We look among 13 crystals that contain calcium for one with an elastic constant C33 of 130.7 GPa, within 6.0 GPa. The candidates are calculated one after the other with PBEsol, using VASP.

Previous calculations provide the mean nearest-neighbour distance of each candidate, and the table below gathers them together.

```
candidate   structure  mean nearest-neighbour distance (Å)
CaMoS4         I4_1/a                                 2.31
Ca2Sb          I4/mmm                                 3.17
CaTeO4         I4_1/a                                 1.94
CaCu2Si2       I4/mmm                                 2.51
BaCaLi2As2      P-3m1                                 2.81
CaMoSe4        I4_1/a                                 2.44
CaTaNO2          P4mm                                 2.03
Ca2ZnN2        I4/mmm                                 2.04
CaTa2O6         P-31m                                 2.03
Ca4PdSe6         R-3c                                 2.70
CaSi2       CdI2 type                                 2.59
Ca2SbI           R-3m                                 3.14
CaMoO4         I4_1/a                                 1.89
```

Among crystals that contain calcium, a larger mean nearest-neighbour distance has mostly gone together with a lower elastic constant C33 in earlier results, and this is used to choose among the candidates.

1. Starting with Ca2Sb, we obtain an elastic constant C33 of 97.0 GPa.
2. As the result lies below the target, the next choice is BaCaLi2As2, with a smaller mean nearest-neighbour distance of 2.81 Å. It gives 67.4 GPa.
3. This goes against the rule of thumb: BaCaLi2As2 lies further from the target than before. Mean nearest-neighbour distance is therefore not all that matters, and we carry on. Since the value falls short of the target, the next candidate should have a smaller mean nearest-neighbour distance. This is CaMoS4, at 2.31 Å, which yields 50.5 GPa.
4. Contrary to the rule of thumb, CaMoS4 takes us further from the target. Clearly mean nearest-neighbour distance is not the only factor, and we continue. Since the value falls short of the target, the next candidate should have a smaller mean nearest-neighbour distance. This is CaMoO4, at 1.89 Å, which yields 126.8 GPa.

This is the crystal that was sought, so the search stops after four runs.